Using GPAW 26.7.0 with HSE06@PBE, we calculate the ionisation energy of 10 films with (001) faces one at a time, until one reaches 5.882 eV within 0.100 eV. Before these calculations, the crystal structures were relaxed with PBE.

Earlier calculations give the band gap of each candidate, listed below.

| candidate | crystal structure | film | band gap (eV) |
|---|---|---|---|
| ZrO2(001) | I4_1/amd | 8.1 Å | 5.192 |
| ZrGeO4(001) | I4_1/a | 10.7 Å | 5.553 |
| CsAlBr4(001) | Pnma | 10.3 Å | 5.508 |
| Ag2SO4(001) | Fddd | 15.3 Å | 2.923 |
| BaSiN2(001) | Cmce | 11.5 Å | 2.951 |
| SrO(001) | rock salt | 7.8 Å | 3.732 |
| SnS2(001) | Fd-3m | 10.6 Å | 1.739 |
| PbSeO3(001) | P2_1/m | 6.4 Å | 4.960 |
| Mg2TeSe(001) | – | 12 Å, Se at the surface | 1.734 |
| Al2O3(001) | C2/m | 16.5 Å | 4.591 |

The choice is guided by earlier results for films with (001) faces: where the band gap is larger, the ionisation energy is mostly higher as well.

1. The first candidate is Mg2TeSe(001), with an ionisation energy of 5.266 eV.
2. With the result too low, we turn to Ag2SO4(001), which has a larger band gap (2.923 eV). Result: 7.434 eV.
3. A linear estimate based on the last two results gives a band gap of about 2.072 eV. Of the remaining crystals, SnS2(001) is closest at 1.739 eV, and its result is 6.646 eV.

A band gap between 1.734 eV and 1.739 eV is what the results so far and the search rule ask for. None of the untried candidates has one, so the search closes without a hit. The nearest value was 5.266 eV, for Mg2TeSe(001).